## Setting the minimum direct gap of CdGeI6 (single layer): a search over biaxial strain in its plane

Target: a minimum direct gap of 0.362 eV for CdGeI6 (single layer), within 0.004 eV. Variable: biaxial strain in its plane. Method: PBE in SIESTA. The available settings are limited to -0.8, 0, +0.8 and +1.6 %.

First run, at 0 %: 0.306 eV. The value is too low, and one run does not show the direction. A second run at +1.6 % gives 0.362 eV. The target was 0.362 eV. This result is within tolerance, and the search stops here.